For AlGaIn2N4 (Cm), we want to find the strain along [100] under uniaxial stress at which the density comes to 5.86 g/cm³, within 0.01 g/cm³. We answer this with calculations using PET-OMat-S in UPET. The settings available to us are limited to -2, -1, 0, +1 and +2 %, so the search has to stay within these values.

The search starts at 0 %, where the result is 5.89 g/cm³. The value so far is too high. We know that stretching a crystal usually lowers its density, so the next setting should lie on the side this points to. We try +2 %, which gives 5.83 g/cm³. A straight line through the last two runs reaches the target at about +1.0 %. The nearest setting available is +1 %, and it gives 5.86 g/cm³. This is close enough to the target of 5.86 g/cm³, so the search ends after three runs.